# Which of the crystals that contain chlorine has the target band gap?

This search covers 11 crystals that contain chlorine. The goal is a band gap of 0.992 eV within 0.200 eV, and we calculate candidates one at a time using PBE in SIESTA 5.4.2. Below is the formation energy of each candidate, as found in earlier calculations.

| candidate | structure | formation energy (eV/atom) |
|---|---|---|
| K3BrCl2 | P-6m2 | -2.069 |
| YW6P4Cl4 | P-1 | -0.327 |
| Cs4I3Cl | Im-3m | -2.013 |
| Cs2AlInCl6 | Fm-3m | -1.907 |
| CsNaCl2 | R-3m | -2.065 |
| Cs2BrClO6 | Cm | -0.798 |
| Li2CuBr2Cl | P3m1 | -1.344 |
| Rb5ICl4 | P4/mmm | -1.978 |
| Cs5ICl4 | P4/mmm | -2.074 |
| NaAuBrCl | R3m | -0.860 |
| K5ICl4 | P4/mmm | -1.941 |

Past results for crystals that contain chlorine point the way: a higher formation energy has mostly come with a smaller band gap, and the choice follows from that.

First up is Cs4I3Cl, with a band gap of 4.070 eV.

The result is too high, so the next formation energy should be higher. Cs2BrClO6 has -0.798 eV/atom. It gives 3.707 eV.

Being too high, this points towards a higher formation energy. The candidate YW6P4Cl4, with a formation energy of -0.327 eV/atom, gives 0.000 eV.

We are closing this search with no hit. Judging by the results so far and the rule we searched by, the formation energy of the wanted crystal should lie between -0.798 eV/atom and -0.327 eV/atom. None of the untried candidates has a formation energy in that interval. The closest was YW6P4Cl4, with 0.000 eV.